At which strain along [1-100] under uniaxial stress does the volume per atom of Si (P6_3/mmc) come to 20.09 Å³, within 0.01 Å³? This was answered with PBEsol calculations in VASP. Runs were possible only at -1, -0.5, 0, +0.5 and +1 %.

The first run, at 0 %, gave 20.05 Å³. The value so far was too low. Since stretching a crystal usually gives it more volume, the next run used +0.5 %, which gave 20.11 Å³. The target, 20.09 Å³, was bracketed by 0 % and +0.5 % but not reached within the tolerance by either. Of the two, +0.5 % was closer and gave 20.11 Å³. On a straight line between the results, the target fell at about +0.33 %.